The formation energy across crystals of space group Fm-3m that contain fluorine: a search for one value

Among 11 crystals of space group Fm-3m that contain fluorine, we look for one with a formation energy of −2.460 eV/atom, within 0.040 eV/atom. We calculate candidates one by one with r2SCAN in GPAW 26.7.0.

Previous calculations supply the mean nearest-neighbour distance for all candidates, which the table shows.

```
candidate  mean nearest-neighbour distance (Å)
ZrNbF6                                  2.0634
Na3YF6                                  2.3260
Cs2GeF6                                 2.1224
Cs2SiF6                                 2.0371
Cs2PbClF6                               2.4160
K2SiF6                                  1.9591
K2SnF6                                  2.1888
Rb2SiF6                                 1.9950
Cs2TeBrF6                               2.4070
Na2NiF6                                 1.9701
CaSnF6                                  1.9991
```

The choice follows a trend seen in earlier results for crystals of space group Fm-3m that contain fluorine. Those with a larger mean nearest-neighbour distance mostly have a higher formation energy. First we calculate K2SiF6, which gives a formation energy of −3.373 eV/atom. The result falls short, so we pick Na3YF6, whose mean nearest-neighbour distance is larger at 2.3260 Å. We obtain −3.367 eV/atom. That is too low, so we turn to a crystal with a larger mean nearest-neighbour distance: Cs2PbClF6, with 2.4160 Å. It gives −2.186 eV/atom. The last two results, on a straight line, place the target at a mean nearest-neighbour distance near 2.3951 Å. Cs2TeBrF6 lies closest with 2.4070 Å and gives −2.260 eV/atom. After four runs, we stop the search. The rule and the results point to a mean nearest-neighbour distance between 2.3260 Å and 2.4070 Å, and no candidate we have not yet tried lies in that window. Cs2TeBrF6 comes closest, with −2.260 eV/atom.